# Selecting from crystals of space group Cm by effective hole mass

Target: effective hole mass of 0.64 mₑ ± 0.02 mₑ among 12 crystals of space group Cm. Candidates are calculated one by one with r2SCAN+rVV10 in VASP. The calculations used structures previously relaxed with r2SCAN. Each candidate's band gap is already known from earlier calculations, as listed below.

| candidate | band gap (eV) |
|---|---|
| Ti2SnPb3O9 | 2.7 |
| ZnCdHgTe3 | 0.6 |
| YSc2AlN4 | 0.8 |
| ZnHgSnTe3 | 0.8 |
| CdCu2SiTe3Se | 0.6 |
| Al5GaAs2P4 | 1.9 |
| Al4As2PN | 0.4 |
| Bi2Sb2Te4SeS | 0.7 |
| Ga3AlN4 | 2.9 |
| Mg3Zn3Cd2O8 | 1.0 |
| AlGa3InSb4As | 0.5 |
| Mg2ZnCd5O8 | 0.8 |

Among crystals of space group Cm, a larger band gap has mostly gone with a larger effective hole mass in earlier results. The search uses this to pick candidates.

Starting with Al5GaAs2P4: 0.38 mₑ. Too low, so a crystal with a larger band gap is next: Ti2SnPb3O9 (band gap 2.7 eV). It gives 0.66 mₑ. This crystal meets the target within the tolerance. The search stops here.